For GaInO3 (P6_3/mmc), the biaxial strain in the (11-20) plane is to be found at which the mean nearest-neighbour distance equals 1.9258 Å within 0.0020 Å. To this end, a series of calculations is performed in VASP with LDA. Runs were possible at -4.5, -3, -1.5 and 0 % only, and the discussion below is confined to these settings.

As a starting point, the calculation at -3 % gives 1.9423 Å. At -4.5 %, the calculation gives 1.9261 Å. This setting was selected because the preceding value was too high and because stretching a crystal usually moves its atoms apart. The result agrees with the target of 1.9258 Å to within the tolerance, so no further runs are required.